The band gap of ZnSe (zinc blende) is to reach 2.869 eV, within 0.010 eV, by choice of the thickness of a film with (110) faces. Runs use HSE06 in VASP 6.6.1. Structures were relaxed beforehand with PBE. Runs are possible only at the following settings: 6.1, 8.1, 10.1 and 12.2 Å.

The first run, at 10.1 Å, gives 2.760 eV. Too low. With one run the direction is unknown, so a second run is made at 12.2 Å: 2.691 eV. Moving the other way, to 8.1 Å, gives 2.874 eV. That is close enough to the target, so the search stops here.